This section records a search among 10 crystals that contain niobium for one with a formation energy of -1.616 eV/atom, within 0.060 eV/atom. Each candidate was calculated in turn with PBE in VASP 6.6.1.

The table below lists the volume per atom of each candidate, taken from earlier calculations.

| candidate | structure | volume per atom (Å³) |
|---|---|---|
| Hf3NbC4 | R-3m | 12.2 |
| NbVN2 | P-6m2 | 9.7 |
| Ti4NbN5 | R-3m | 9.8 |
| NbAsO5 | Pnma | 16.3 |
| NbV2Co4B7 | Cmcm | 8.8 |
| Nb4Zn5Ni3 | P6_3/mmc | 14.3 |
| NbVW2Si4Ge4 | Pmma | 14.6 |
| Ta2Nb4HgSn | Pm | 18.7 |
| TiNbMo2 | C2/m | 16.4 |
| Hf3Nb3C5 | Cm | 12.9 |

For crystals that contain niobium, earlier results indicate that a larger volume per atom mostly goes with a higher formation energy, and I chose the candidates with this in mind.

1. The first candidate is Ta2Nb4HgSn, and its formation energy comes out as 0.041 eV/atom.
2. The result lies above the target, so the next candidate was Ti4NbN5, with a smaller volume per atom of 9.8 Å³. Its result is -1.594 eV/atom.

This crystal meets the target of -1.616 eV/atom, and I ended the search here.